Among 15 films with (0001) faces, the aim is a work function of 3.86 eV within 0.06 eV. Candidates are calculated one after another with LDA in SIESTA. For each candidate, earlier calculations provide the mean nearest-neighbour distance:

```
candidate,crystal structure,film,mean nearest-neighbour distance (Å)
TcW(0001),–,"9 Å, W at the surface",2.69
Ag3Au(0001),–,"10 Å, Ag at the surface",2.83
CoNi2(0001),CdI2 type,18.0 Å,2.40
Co3Cu2(0001),–,"10 Å, Cu at the surface",2.41
Cu3Ag3Au2(0001),–,"10 Å, Cu at the surface",2.62
In2Tl3(0001),–,"14 Å, In at the surface",3.24
ReTc(0001),–,"9 Å, Re at the surface",2.59
Al2Tl3(0001),–,"14 Å, Al at the surface",3.08
Co3Pd2(0001),–,"10 Å, Pd at the surface",2.42
In3Ni2(0001),P-3m1,5.3 Å,2.63
Mg3Ag3Au2(0001),–,"10 Å, Mg at the surface",2.81
Rh2O3(0001),R-3c,4.7 Å,1.93
Tl(0001),–,"14 Å, Tl at the surface",3.27
In3Ag3Au2(0001),–,"10 Å, In at the surface",2.88
Ti3Sn(0001),–,"7 Å, Sn at the surface",2.81
```

Earlier results for films with (0001) faces show that those with a larger mean nearest-neighbour distance mostly have a smaller work function. This guides the choice of candidates. The first candidate is Mg3Ag3Au2(0001), with a work function of 3.99 eV. Since the result is too high, the next candidate has a larger mean nearest-neighbour distance. In3Ag3Au2(0001), with 2.88 Å, gives 4.30 eV. Against the rule of thumb, In3Ag3Au2(0001) moved the result away from the target. Clearly the mean nearest-neighbour distance is not the only factor, and the search goes on. With the value above the target, In2Tl3(0001) is tried next for its larger mean nearest-neighbour distance of 3.24 Å. The result is 3.90 eV. Since the result falls within the tolerance of the target, this crystal is the answer and the search ends.